### Search over pressure for the lattice parameter a of Li2Be2TeC (P4mm)

Calculations with PBE in GPAW were used to find the pressure at which the lattice parameter a of Li2Be2TeC (P4mm) came to 3.24 Å, to within 0.01 Å. Runs were available for 0, 5, 15 and 20 GPa, and only for these.

The run at 0 GPa came first and yielded 3.38 Å. 15 GPa was run next and gave 3.28 Å. It lay on the side indicated by physics, since pressure usually shortens the lattice parameters and the value so far had been too high.

A linear estimate from the last two runs put the target at about 21.0 GPa. The run was made at 20 GPa, the closest setting available, and gave 3.24 Å. This lay close enough to 3.24 Å, and the search was ended after three runs.